Finding the pressure that gives Mg2CdSn5O8 (Pm) a chosen lattice parameter c

Which pressure gives Mg2CdSn5O8 (Pm) a lattice parameter c of 9.633 Å, within 0.040 Å? To find out, we calculate the lattice parameter c with PBE+D3(BJ) in VASP 6.6.1 at several settings. The choice is restricted to 0, 2, 4 and 6 GPa, since these are the only settings at which a run can be made.

Our first calculation is made at 6 GPa. It gives 8.793 Å. So far the value is too low. Physics gives a clear hint here: pressure usually shortens the lattice parameters. Following that hint, we move to 4 GPa and obtain 9.056 Å. A straight line through the last two runs reaches the target at about −0.4 GPa. The nearest setting available is 0 GPa, which gives 9.607 Å. This result lies within the tolerance, which completes the search.